Which of the crystals of space group P3m1 has the wanted volume per atom

We're looking among 16 crystals of space group P3m1 for one with a volume per atom of 14.88 Å³, give or take 0.70 Å³. Each candidate is calculated with MACE-MPA-0 in MACE, one after the other.

The table gives the mean atomic mass for each candidate, which we have already.

| candidate | mean atomic mass (u) |
|---|---|
| Co7SiGe | 57.03 |
| GaIn2SbN4 | 59.64 |
| B2AsN | 27.64 |
| CaTiSO2 | 30.40 |
| VFeC | 39.60 |
| ZrHfTaO6 | 60.74 |
| TaV2CN2 | 53.81 |
| AlIn5PN5 | 58.51 |
| Ba2SrTi3O9 | 43.32 |
| In2PN | 68.66 |
| Ge5Sn | 80.31 |
| ZnHgSe2 | 105.98 |
| Hg5PbTe5Se | 160.59 |
| VGeSnC | 63.57 |
| CuAgIrRu | 116.18 |
| TiCu | 55.71 |

Earlier results for crystals of space group P3m1 show that those with a higher mean atomic mass mostly have a larger volume per atom. That gives us a way to choose the next candidate. We start with Ba2SrTi3O9, and its volume per atom comes out at 13.10 Å³. We're under the target, so the next candidate should have a higher mean atomic mass. TaV2CN2 has 53.81 u, and it comes out at 9.73 Å³. Against what the rule of thumb suggests, TaV2CN2 takes us further from the target, which shows the mean atomic mass isn't the whole story. We're under the target, so the next candidate should have a higher mean atomic mass. Ge5Sn has 80.31 u, and it comes out at 25.23 Å³. A straight line through the last two results puts the target at a mean atomic mass of about 62.61 u. Of the crystals left, VGeSnC comes nearest with 63.57 u, and it gives 18.10 Å³. If we draw a straight line through the last two points, the target sits at a mean atomic mass near 56.01 u. The closest remaining candidate is TiCu, at 55.71 u, which gives 14.64 Å³. So this crystal is the match, and the search ends after five runs.